Problem: among 11 crystals of space group Immm, find one with a mean nearest-neighbour distance within 0.040 Å of 2.015 Å. Method: r2SCAN, in the unnamed plane-wave code, calculating one candidate after another. The table below lists the candidates with their mean atomic mass, which is already known.

\begin{tabular}{lr}
\hline
candidate & mean atomic mass (u) \\
\hline
InBi & 162 \\
ZnPb2TeSe2 & 128 \\
Ni4PtSi10 & 47 \\
TaNb2P3 & 77 \\
Mg3ZnF8 & 24 \\
CoWMo2Si8 & 55 \\
HgPb2TeSe2 & 150 \\
CdPb2TeSe2 & 135 \\
PtRu2 & 132 \\
Na2NiO2 & 27 \\
Y2AlN3 & 41 \\
\hline
\end{tabular}

For crystals of space group Immm, earlier results suggest that the mean nearest-neighbour distance tends to be larger when the mean atomic mass is higher. We let this guide the search. Our first choice is CoWMo2Si8, which gives 2.535 Å. This is too high, so we turn to a crystal with a lower mean atomic mass: Na2NiO2, with 27 u. It gives 2.047 Å. This is the crystal we were looking for, so the search ends after two runs.